This section looks for a crystal among 14 crystals of four elements whose mean nearest-neighbour distance is 1.8881 Å, within 0.0300 Å. Candidates are calculated one after another with PBE in the unnamed code.

The mean atomic mass is already known for every candidate and is listed below.

\begin{tabular}{lrr}
\hline
candidate & structure & mean atomic mass (u) \\
\hline
Ca2TaInO6 & P4/mmm & 47.2 \\
In2Au4Pd3Sb3 & P3m1 & 141.8 \\
Mn3Ni3GeP2 & P-6 & 52.8 \\
Ge2Sn2TeO & P4mm & 87.7 \\
Ba2SrHf3O9 & Cmmm & 69.4 \\
CsTlBrF2 & Imm2 & 91.0 \\
AlGa4In7As12 & P1 & 83.7 \\
Al3In2BN6 & P3m1 & 33.8 \\
CaHfAl2O6 & P4/mmm & 36.9 \\
TiAl2CoCu2 & Amm2 & 48.0 \\
Lu2AlGaO6 & R3 & 54.3 \\
Mn3Cu3SbP2 & P-6 & 59.9 \\
TiZnTeC & R3m & 63.2 \\
Al3GaIn2N6 & P1 & 38.7 \\
\hline
\end{tabular}

The choice of candidates follows a pattern seen in earlier results for crystals of four elements: a higher mean atomic mass mostly comes with a larger mean nearest-neighbour distance.

A first calculation for TiZnTeC yields a mean nearest-neighbour distance of 2.1401 Å.

The result exceeds the target. Moving to a lower mean atomic mass, the next candidate is Al3GaIn2N6 (38.7 u), which gives 1.9558 Å.

Too high. The search turns to Al3In2BN6, whose mean atomic mass of 33.8 u is lower, and finds 1.8738 Å.

With this result, the search has found its crystal.